# Selecting, from crystals that contain tin, a crystal of given band gap

Which of 11 crystals that contain tin has a band gap of 1.153 eV, within a tolerance of 0.050 eV? To answer this, the band gap of individual candidates is calculated in turn with G0W0@PBE in VASP 6.6.1. Prior to these calculations, the crystal structures were relaxed with PBE+D3(BJ). The mean atomic mass of each candidate is already known and is listed in the following table.

```
candidate         mean atomic mass (u)
Pt2SnS6 (P-31m)                  77.91
MgSn3O4 (Amm2)                   55.55
ZrSnSeS3 (P3m1)                  64.18
SnSeS (P1)                       76.58
ZnSnO2 (P4mm)                    54.02
MgSn2PbO4 (I4mm)                 66.62
Sn2Se3S (P3m1)                   84.40
Sn3Se4S2 (C2/m)                  81.79
SnPbP2 (P3m1)                    96.96
SnS2 (Fd-3m)                     60.94
Sn3SeS5 (P3m1)                   66.16
```

For crystals that contain tin, previous results suggest that the mean atomic mass and the band gap tend to move in opposite directions: those with a higher mean atomic mass mostly have a smaller band gap. This serves as a guide in the present search.

The first candidate is SnPbP2, with a band gap of 0.812 eV. The result is below the target, which points to a crystal with a lower mean atomic mass. For Sn2Se3S, with a mean atomic mass of 84.40 u, the value obtained is 0.987 eV. A linear estimate from the last two results puts the target near a mean atomic mass of 72.49 u. The closest remaining candidate is SnSeS (76.58 u), which yields 1.254 eV. Linear estimation from the two latest results indicates a mean atomic mass of about 79.54 u. Of those remaining, Pt2SnS6 (77.91 u) is the nearest, and it gives 1.605 eV. With Pt2SnS6, the result diverged from the target in spite of the rule of thumb, which suggests that more than the mean atomic mass is involved. To lower the result, a candidate with a higher mean atomic mass is selected, namely Sn3Se4S2 (81.79 u). It yields 1.121 eV. The result matches the target of 1.153 eV within the tolerance, so this crystal is identified as the one sought.